## Nb4Se3S (P-6m2): setting lattice parameter c by pressure

At which pressure does Nb4Se3S (P-6m2) reach a lattice parameter c of 3.43 Å, within 0.01 Å? Runs with r2SCAN in the unnamed plane-wave code answer this. Only 0, 5, 10 and 15 GPa are open for calculation.

The first calculation, at 0 GPa, returns 3.46 Å.

Current result: too high. Because pressure usually shortens the lattice parameters, 5 GPa is the setting to try next. The run gives 3.43 Å. Close enough to the target of 3.43 Å. Search finished.